At which isotropic strain does the volume per atom of SiO2 (P3_221) reach 14.6 Å³, within 0.1 Å³? We answer this with PBE calculations in the unnamed code. The calculations cover only the settings 0, +0.75, +1.5, +2.25 and +3 %.

We begin at 0 % and obtain 13.4 Å³. The value so far is too low. Since a stretched lattice has more volume per atom, the next run moves to +1.5 %, which gives 14.0 Å³. The last two runs, joined by a straight line, point to roughly +3.00 %. We choose +3 %, the nearest available setting, and find 14.6 Å³. This lies within the tolerance, and the search ends after three runs.

For reference, the next table gathers all of these runs in the sequence in which they were performed.

```
strain (%),volume per atom (Å³)
0,13.4
1.5,14.0
3,14.6
```